The strain along the line at right angles to a shortest lattice vector under uniaxial stress at which WMoS4 (single layer) attains a prescribed band gap

The question considered here is which strain along the line at right angles to a shortest lattice vector under uniaxial stress brings the band gap of WMoS4 (single layer) to 2.29 eV, to within 0.01 eV. It is answered by calculations in VASP 6.6.1 with HSE06. Prior to these calculations, the crystal structures were relaxed with PBEsol. Runs were possible at 0, +1, +2 and +3 % only, and the discussion below is confined to these settings.

A first run is made at 0 %, yielding 2.36 eV.

An extreme setting was chosen for the first run, and the result exceeds the target. Consequently the search is confined to one side of the range. The next run, at +1 %, returns 2.31 eV.

The previous step brought the value closer to the target without reaching it. Continuing in the same direction, a run at +2 % yields 2.26 eV.

A linear interpolation between the results for +1 % and +2 % suggests that the target of 2.29 eV would be reached at approximately +1.4 %. These two settings are neighbours, however, and neither yields a result within the tolerance, so the search ends without a match. The closer of them is +1 %, with 2.31 eV.